Screening of crystals that contain cadmium for a target formation energy

Using Quantum ESPRESSO 7.5 and PBE, the formation energy of 12 crystals that contain cadmium is calculated one candidate at a time until a value of -0.50 eV/atom within 0.08 eV/atom is found. Listed below is the volume per atom of every candidate, as known from earlier calculations.

```
candidate            volume per atom (Å³)
RbCd3HgAs3 (Pmm2)                  28.204
Cd2Bi2O7 (Fd-3m)                   14.489
La2CdGe (Amm2)                     29.458
SrLi8CdB4O12 (P2/m)                10.554
ZnCdHgTe3 (Cm)                     34.085
Ga2CdO4 (spinel)                   11.910
Zn4CdS5 (R3m)                      21.341
Y2ZrCdO6 (P2_1/c)                  14.143
Zn3CdO4 (Pm-3m)                    11.181
Ga2CdSe4 (I-4)                     26.870
Nb4AlCdC2 (P-6m2)                  15.349
SrCdO2 (P4/mmm)                    15.591
```

A trend is known from earlier results for crystals that contain cadmium: a larger volume per atom mostly goes with a higher formation energy. It is applied here to guide the choice.

The formation energy of Y2ZrCdO6, taken first, comes out as -2.89 eV/atom. As the last value lies below the target, ZnCdHgTe3, with a larger volume per atom of 34.085 Å³, follows. It yields -0.34 eV/atom. With the result too high, La2CdGe is calculated next, as its volume per atom of 29.458 Å³ is smaller. The value obtained is -0.54 eV/atom. The target of -0.50 eV/atom is met, so this is the crystal that was looked for.